Tuning the density of NbWN2Cl2 (Cm) through the biaxial strain in the (100) plane

For NbWN2Cl2 (Cm), we search for the biaxial strain in the (100) plane that gives a density of 6.94 g/cm³, within 0.03 g/cm³, using vdW-DF-C09 as implemented in SIESTA. We compute this quantity only at -2.4, -1.2, 0, +1.2 and +2.4 %.

We start at 0 % and obtain 7.03 g/cm³. The value so far is too high. Since stretching a crystal usually lowers its density, the next run uses +2.4 %, which gives 6.71 g/cm³.

The straight line through the two most recent points crosses the target at roughly +0.7 %. Running at +1.2 %, as close as the settings allow, gives 6.87 g/cm³. Between 0 % and +1.2 %, two adjacent settings, the result passes through the target of 6.94 g/cm³ without either run landing within the tolerance. The better of the two is +1.2 %, at 6.87 g/cm³. A linear estimate puts the crossing at roughly +0.7 %.